This entry identifies which of 10 films with (001) faces has an ionisation energy of 7.0 eV, within 0.1 eV. It calculates the ionisation energy for one candidate at a time with optB88-vdW in CP2K. For each candidate, the mean nearest-neighbour distance is already known from earlier calculations:

```
candidate	crystal structure	film	mean nearest-neighbour distance (Å)
HfO2(001)	P2_1/c	10.3 Å	2.00
Ge5S2O8(001)	–	9 Å, S at the surface	1.81
ZnWO4(001)	P2/c	9.9 Å	1.84
GeO2(001)	–	9 Å, O at the surface	1.74
ZrTiO4(001)	P2_12_12	11.4 Å	1.96
Ge5Se2O8(001)	–	9 Å, Se at the surface	1.83
KVSe2(001)	C2/c	5.2 Å	2.56
CsI3(001)	Pnma	10.1 Å	3.20
TlBr(001)	rock salt	13.5 Å	3.22
PbSe(001)	rock salt	15.5 Å	3.01
```

Among films with (001) faces, a larger mean nearest-neighbour distance mostly goes with a lower ionisation energy, according to earlier results. The search uses this to choose candidates.

1. The search starts with KVSe2(001), whose ionisation energy comes out at 4.2 eV.
2. Too low. A candidate with a smaller mean nearest-neighbour distance follows, namely Ge5S2O8(001) at 1.81 Å, and yields 7.0 eV.

With this match, the search concludes after two runs.